## A screen of crystals of space group P2/m that contain silver for a chosen Debye temperature

To find which of 10 crystals of space group P2/m that contain silver reaches a Debye temperature of 373 K within 8 K, the candidates are calculated in turn with PET-OMAD-S in UPET 0.3.1.

Earlier calculations provide the volume per atom for every candidate, as shown in the following table.

```
candidate,volume per atom (Å³)
Ag3RhSn4,21.4
Ag3PtSn4,21.8
Ag3AuSn4,22.5
Al6Cu2Ag,16.9
Al2CuAg,14.7
Nb3Ag,17.3
Al3Cu2Ag,14.2
AgMo3,15.6
AgW3,15.9
Ag3PdSn4,21.7
```

Among crystals of space group P2/m that contain silver, a larger volume per atom has mostly gone with a lower Debye temperature in earlier results. This trend guides the choice of candidates.

The search begins with AgMo3, which gives 337 K.

To bring the value up, the next candidate should have a smaller volume per atom. The choice is Al3Cu2Ag, at 14.2 Å³, which gives 375 K.

The search is complete after two runs, because this crystal matches the target within the tolerance.